Here the question is which of 10 crystals of space group P-4m2 that contain sulfur reaches a minimum optical phonon frequency of 98.81 cm⁻¹, give or take 5.00 cm⁻¹. The minimum optical phonon frequency is computed for one candidate at a time, with PBEsol in Quantum ESPRESSO 7.5.

The mean nearest-neighbour distance of each candidate is known from earlier calculations and is listed in the table below.

```
candidate	mean nearest-neighbour distance (Å)
CdHgS2	2.5317
Zn2TeS	2.4265
Hg2SeS	2.5814
Zr2SiGeS2	2.6101
Al2CS	2.0670
Hg2TeS	2.6419
Cd2TeS	2.6212
HgPbS2	2.6281
Cd3HgS4	2.5288
ZnBeS2	2.1696
```

Earlier results for crystals of space group P-4m2 that contain sulfur show that those with a larger mean nearest-neighbour distance mostly have a lower minimum optical phonon frequency, and we use this to guide the choice.

The search begins with Al2CS, for which the minimum optical phonon frequency is 219.58 cm⁻¹. The result is too high. Going to a larger mean nearest-neighbour distance leads us to Zn2TeS (mean nearest-neighbour distance 2.4265 Å), with a result of 66.72 cm⁻¹. This is too low, so we move to a crystal with a smaller mean nearest-neighbour distance: ZnBeS2, with 2.1696 Å. It gives 144.71 cm⁻¹. The outcome of this search is negative. Based on the results in hand and on the rule that steered the choice of candidates, we expected the right crystal to have a mean nearest-neighbour distance somewhere between 2.1696 Å and 2.4265 Å. The remaining candidates all lie outside that range, so no further run was set up. Of the crystals computed, Zn2TeS gave the nearest value, 66.72 cm⁻¹.